## Searching crystals of two elements for a chosen Debye temperature

Here the question is which of 8 crystals of two elements reaches a Debye temperature of 211.10 K, within 10.00 K. We answer it by calculating one candidate after another with PET-MAD-S 1.6 in UPET. For each candidate, earlier calculations already provide the mean nearest-neighbour distance. The following table summarises these values.

<table>
<tr><th>candidate</th><th>structure</th><th>mean nearest-neighbour distance (Å)</th></tr>
<tr><td>Ta8C5</td><td>R-3m</td><td>2.18</td></tr>
<tr><td>SnC</td><td>rock salt</td><td>2.37</td></tr>
<tr><td>Zn2C</td><td>antifluorite</td><td>2.22</td></tr>
<tr><td>BaPt2</td><td>cubic Laves</td><td>2.99</td></tr>
<tr><td>Pd3Sn</td><td>Cu3Au type</td><td>2.83</td></tr>
<tr><td>Al3S4</td><td>Fd-3m</td><td>2.34</td></tr>
<tr><td>GeTe</td><td>R3m</td><td>2.83</td></tr>
<tr><td>SiC</td><td>P6_3mc</td><td>1.89</td></tr>
</table>

Earlier results indicate that, within crystals of two elements, the Debye temperature is mostly lower where the mean nearest-neighbour distance is larger. This trend guides the selection.

1. For the first candidate, Al3S4, the calculation gives 455.41 K.
2. To bring the result down, the next candidate is Pd3Sn, whose mean nearest-neighbour distance of 2.83 Å is larger. It gives 288.41 K.
3. That is too high, so the next candidate has a larger mean nearest-neighbour distance: BaPt2, at 2.99 Å. It gives 205.42 K.

The search therefore ends with this crystal, after three runs.